To find the strain along [0001] under uniaxial stress that gives GaIn2As2P (P3m1) a mean nearest-neighbour distance of 2.567 Å (within 0.001 Å), I ran a series of SevenNet-l3i5 calculations in SevenNet. Runs can be set up at 0, +1, +2 and +3 %, but not at any setting other than these.

The first run, at 0 %, gives 2.549 Å. Here it helps to recall that stretching a crystal usually moves its atoms apart. The value is currently too low, so the next run uses +2 % and gives 2.568 Å. That is within tolerance of the target, so the search stops here.